To find which of 15 films that contain chlorine has a band gap of 4.2 eV within 0.2 eV, I calculated the candidates one by one using GPAW 26.7.0 at the PBEsol level. For each candidate, the mean nearest-neighbour distance was already available from earlier calculations. These values are as follows.

<table>
<tr><th>candidate</th><th>crystal structure</th><th>film</th><th>mean nearest-neighbour distance (Å)</th></tr>
<tr><td>Cd2AsCl(11-20)</td><td>R3m</td><td>4.4 Å</td><td>2.52</td></tr>
<tr><td>Cs5Cl3F2(110)</td><td>–</td><td>14 Å, F at the surface</td><td>3.23</td></tr>
<tr><td>Cs5Br4Cl(100)</td><td>I4/m</td><td>11.3 Å</td><td>3.45</td></tr>
<tr><td>NaAgBrCl(11-20)</td><td>R3m</td><td>8.1 Å</td><td>2.64</td></tr>
<tr><td>Rb2K3Cl5(010)</td><td>C2/m</td><td>8.0 Å</td><td>3.22</td></tr>
<tr><td>NaLiCl2(110)</td><td>P4/mmm</td><td>10.7 Å</td><td>2.58</td></tr>
<tr><td>SiGe3Cl(010)</td><td>–</td><td>13 Å, H-capped, Cl at the surface</td><td>2.31</td></tr>
<tr><td>CuCl(10-10)</td><td>wurtzite</td><td>6.4 Å</td><td>2.22</td></tr>
<tr><td>BaClF(100)</td><td>P4/nmm</td><td>8.7 Å</td><td>2.73</td></tr>
<tr><td>CsRbCl2(110)</td><td>P4/mmm</td><td>6.7 Å</td><td>3.28</td></tr>
<tr><td>Rb2SbCl6(111)</td><td>Fm-3m</td><td>11.7 Å</td><td>2.72</td></tr>
<tr><td>BaSrCl4(101)</td><td>P4/mmm</td><td>12.3 Å</td><td>3.02</td></tr>
<tr><td>Cu2AsCl(11-20)</td><td>P3m1</td><td>10.0 Å</td><td>2.29</td></tr>
<tr><td>KFeCl3(001)</td><td>Pnma</td><td>21.3 Å</td><td>2.54</td></tr>
<tr><td>Ge2Sn2Cl(0001)</td><td>–</td><td>14 Å, H-capped, Cl at the surface</td><td>2.45</td></tr>
</table>

Among films that contain chlorine, a larger mean nearest-neighbour distance has mostly gone with a larger band gap in earlier results. This guided the choice of candidates. I began with CsRbCl2(110), which gave 4.6 eV. With the result too high, a smaller mean nearest-neighbour distance was called for, and Rb2K3Cl5(010) (3.22 Å) came next, giving 4.2 eV. That places the crystal within the tolerance, and the search among the candidates ended there.